Finding the strain along [001] under uniaxial stress that gives GeSn3O4 (C2/m) the wanted density

The task is to find the strain along [001] under uniaxial stress that brings the density of GeSn3O4 (C2/m) to 5.81 g/cm³, within 0.01 g/cm³, using rev-vdW-DF2 in VASP 6.6.1. Before guessing, remember that the setting can only be -1.5, 0, +1.5 and +3 %, because those are the runs we are able to do.

Our first run is at 0 %, and it returns 5.95 g/cm³. So far the result is too high. We know that stretching a crystal usually lowers its density. That points us to +1.5 %, which comes out at 5.88 g/cm³. Put a straight line through the last two results and it crosses the target around +3.0 %. The closest setting on offer is +3 %, which gives 5.81 g/cm³. Close enough to 5.81 g/cm³, and the search ends after three runs.

Below is every run from the steps above, kept in the order they happened.

```
strain (%)  density (g/cm³)
0                      5.95
1.5                    5.88
3                      5.81
```